**Screening crystals with the zinc-blende structure for a target Young's modulus**

This search covers 9 crystals with the zinc-blende structure. It seeks a Young's modulus of 32.36 GPa (tolerance 7.00 GPa) and calculates it with optB88-vdW in CP2K for one candidate at a time. Earlier calculations give the following mean nearest-neighbour distance for the candidates.

```
candidate  mean nearest-neighbour distance (Å)
GaN                                       1.98
AlN                                       1.90
GaP                                       2.39
AlP                                       2.38
ZnS                                       2.36
CdSe                                      2.69
SnC                                       2.22
GaAs                                      2.50
SiSn                                      2.64
```

Earlier results for crystals with the zinc-blende structure show that those with a larger mean nearest-neighbour distance mostly have a lower Young's modulus. This guides the choice here. GaAs is run first and yields 92.86 GPa. The result exceeds the target, so the search moves to a larger mean nearest-neighbour distance: CdSe (2.69 Å) yields 36.15 GPa. The match to 32.36 GPa identifies this crystal as the one sought. Two runs were made in all.